### The share of S replaced by O that gives BeS (zinc blende) a chosen lattice parameter a

At which share of S replaced by O does the lattice parameter a of BeS (zinc blende) reach 4.09 Å? A deviation of 0.05 Å is allowed. The runs use PBEsol in VASP. The settings at which a calculation may be performed are restricted to 0, 25, 75 and 100 %.

The first result is 4.59 Å. It comes from the run at 25 %.

This is too high. One run does not show which way to go. So the second run is at 75 %. It gives 4.09 Å. This is within the tolerance. The search ends here.